Target: a minimum direct gap of 2.62 eV, tolerance 0.06 eV, among 11 crystals of three elements. The calculations use HSE06 in VASP 6.6.1 and treat one candidate at a time. The following list shows the mean atomic mass, known for all candidates.

```
candidate        mean atomic mass (u)
Al2AsP (Pmn2_1)                  40.0
HgZnTe2 (I-42d)                 130.3
Al2GaAs3 (Imm2)                  58.1
AlAgS2 (R-3m)                    49.7
InAsF6 (R-3)                     38.0
AlAgS2 (P-4m2)                   49.7
CdSnO3 (R3c)                     55.8
AlAgTe2 (I-42d)                  97.5
Sc2InN3 (C2/c)                   41.1
Nb2MoO8 (Cmm2)                   37.3
Sc3InN4 (Cmmm)                   38.2
```

The choice follows a trend seen in earlier results for crystals of three elements. Those with a higher mean atomic mass mostly have a smaller minimum direct gap.

For HgZnTe2, the first candidate, the calculation gives 0.95 eV. The result falls short of the target. We move to a lower mean atomic mass and pick AlAgTe2 (97.5 u), which gives 2.07 eV. The value is too low. Next comes CdSnO3, with a lower mean atomic mass of 55.8 u, and it gives 2.51 eV. The linear estimate from the last two results is a mean atomic mass of about 45.4 u. The nearest remaining candidate is Sc2InN3, at 41.1 u, which gives 2.61 eV. This crystal is the one the search looks for, and the search ends after four runs.